Locating a crystal with a set elastic constant C12 among crystals that contain oxygen

Which of 15 crystals that contain oxygen has an elastic constant C12 of 61.81 GPa, within 6.00 GPa? Candidates are run in turn with PBEsol in VASP.

Starting point: formation energy per candidate, from earlier calculations.

```
candidate         structure  formation energy (eV/atom)
SnSiO4             I4_1/amd                       −2.19
CaZn3O4               I-42m                       −1.82
Li2MgC2O6               R-3                       −2.04
GaInAg2O4             P-3m1                       −1.17
BaSn2PbO6            P4/mmm                       −1.88
BaTaNO2                P4mm                       −2.47
AlGaO3                  R3c                       −2.55
YScAl2O6             P4/mmm                       −3.16
LaMgNO               P4/mmm                       −1.83
SrCrO4             I4_1/amd                       −2.47
SrPbO3     cubic perovskite                       −1.70
BaNb2PbO6             Fm-3m                       −2.56
LiNO3                  R-3c                       −1.10
Sr2TiSnO6            P4/mmm                       −2.79
ScAl3O6                  R3                       −3.23
```

Guiding rule, from earlier results for crystals that contain oxygen: the formation energy and the elastic constant C12 mostly move in opposite directions, so a higher formation energy points to a lower elastic constant C12.

The search begins with BaNb2PbO6, for which the result is 111.76 GPa. Since the result is above target, BaSn2PbO6 is chosen for its higher formation energy of −1.88 eV/atom. It gives 94.77 GPa. This is too high, so a crystal with a higher formation energy is next: SrPbO3, with −1.70 eV/atom. It gives 58.04 GPa. The search ends with SrPbO3, which gives 58.04 GPa. Three runs were needed.